The aim is to find the biaxial strain in the (100) plane at which the minimum direct gap of LuYO3 (Pnma) reaches 3.811 eV, to within 0.030 eV. Calculations with PBEsol in GPAW are used for this. No settings other than -1.5, 0, +1.5 and +3 % are available for calculation.

At -1.5 %, the first result is 4.394 eV. The first run used a setting at one end of the available range, and its value was too high. Only settings on one side therefore remain, and the next is +1.5 %, which gives 4.043 eV. A straight line through the last two runs reaches the target at about +3.5 %. The nearest available setting is +3 %, which gives 3.808 eV. This is within the tolerance, so the search ends.

All runs described above are listed below in the order in which they were carried out.

| strain (%) | minimum direct gap (eV) |
|---|---|
| -1.5 | 4.394 |
| 1.5 | 4.043 |
| 3 | 3.808 |